The task is to find the strain along [001] under uniaxial stress that puts the minimum direct gap of Si3GeO8 (Pmmm) at 3.772 eV, with a tolerance of 0.007 eV. We calculate with PBEsol, using GPAW. The available settings are -1.5, -1, -0.5 and 0 %. There are no runs at any other setting.

The first run is at 0 % and gives 3.728 eV. We started at one end of the settings and landed too low. So the search continues on the only side left, with −0.5 %, giving 3.773 eV. That meets the target of 3.772 eV within the tolerance, which ends the search.